Using UPET with PET-OMAD-S+D3(BJ), I determine at which biaxial strain in the (10-10) plane the strain normal to the plane of ZnHgS2 (P3m1) is 1.182 %, to within 0.100 %. The set of settings I can compute is fixed to -1, -0.5, +0.5 and +1 %, and no other setting can be checked.

The first run, at +1 %, gives −1.168 %. So far the value is too low. It is known that a crystal that is stretched in a plane usually gets thinner across it. I therefore choose −0.5 % as the next setting and obtain 0.562 %. The linear estimate from the last two runs is about −1.04 %. The closest setting is −1 %. It gives 1.153 %. This is close enough to 1.182 %, so no further run is needed.